Dependence of the density of MgS (rock salt) on pressure

The aim is to find the pressure for which MgS (rock salt) has a density of 2.99 g/cm³, to within 0.02 g/cm³. Calculations with r2SCAN+D3(BJ), carried out in VASP, serve this purpose. Only the settings 0, 5, 10 and 15 GPa are accessible to calculation.

The first run, at 15 GPa, gives 3.12 g/cm³. The result so far is too high. The relation that pressure raises the density determines the side on which the search continues, and the calculation at 5 GPa yields 2.87 g/cm³. A straight line fitted to the last two values meets the target at approximately 9.8 GPa. The run at 10 GPa, the setting closest to this estimate, returns 3.00 g/cm³. This agrees with the target within the tolerance, so no further calculation is required.

For reference, the runs are tabulated below in the order of their execution.

```
pressure (GPa),density (g/cm³)
15,3.12
5,2.87
10,3.00
```